The question was which strain along [001] under uniaxial stress brings the transverse strain of Ba3SrNi4O8 (Imm2) to -0.188 %, give or take 0.040 %. I answered it with PET-OMat-S runs in UPET 0.3.1. Keep in mind that the settings are limited to -1, -0.5, +0.5 and +1 %.

At +1 %, the result was -0.401 %.

The value is too low. From physics, a crystal that is stretched in one direction usually shrinks across it. So the next run uses +0.5 %. The result is -0.205 %.

This lies within the tolerance of the target. The search took two runs.